### Searching over the biaxial strain in the (0001) plane for a wanted density of HfS2 (CdI2 type)

At which biaxial strain in the (0001) plane does the density of HfS2 (CdI2 type) reach 6.007 g/cm³? We allow a tolerance of 0.010 g/cm³ and find the answer with PBE+D3(BJ) calculations in VASP. We cannot choose any setting we like here. The only ones we can run are 0, +0.8, +1.6 and +2.4 %.

Our first calculation is at 0 %, and the result is 6.242 g/cm³.

Let us use what we know from physics. The current value is too high, and stretching a crystal usually lowers its density. That points us toward +0.8 %, and the calculation gives 6.162 g/cm³.

The last two runs define a straight line, and that line reaches the target near +2.35 %. The closest setting on offer is +2.4 %. It gives 6.012 g/cm³.

We have reached 6.007 g/cm³ within the tolerance, and the search ends here.